The target is a maximum zone-centre phonon frequency without LO shift of 176.84 cm⁻¹, within 30.00 cm⁻¹, and the candidates are 11 crystals that contain potassium. Calculations with SevenNet-l3i5 in SevenNet 0.13.0 are run for one of them at a time. For each candidate the mean nearest-neighbour distance is known from earlier calculations, and the values are as follows.

| candidate | structure | mean nearest-neighbour distance (Å) |
|---|---|---|
| KLiNb2O6 | R32 | 2.1045 |
| KZr2AlO6 | Amm2 | 1.9820 |
| KLaHf2O6 | I-42m | 2.1980 |
| KInSe2 | R-3m | 2.9469 |
| KNaMgF4 | I4mm | 2.1333 |
| KHgCl3 | cubic perovskite | 2.8916 |
| K3Sb | Fm-3m | 3.7160 |
| KBiF6 | P4_2/mcm | 2.1220 |
| KNaNbSbO6 | Pmmm | 2.1664 |
| KRu2BiO6 | P4/mmm | 2.1309 |
| KTlBr2 | P-3m1 | 3.3792 |

We are guided by earlier results for crystals that contain potassium, in which those with a larger mean nearest-neighbour distance mostly show a lower maximum zone-centre phonon frequency without LO shift. The first candidate is KZr2AlO6, and its maximum zone-centre phonon frequency without LO shift comes out as 838.64 cm⁻¹. The result exceeds the target. Next comes KTlBr2, with a larger mean nearest-neighbour distance of 3.3792 Å, and it gives 110.03 cm⁻¹. We are below the target, so we move to a smaller mean nearest-neighbour distance and take KInSe2 (2.9469 Å). The result is 156.92 cm⁻¹. This crystal satisfies the requirement, and we can stop after three runs.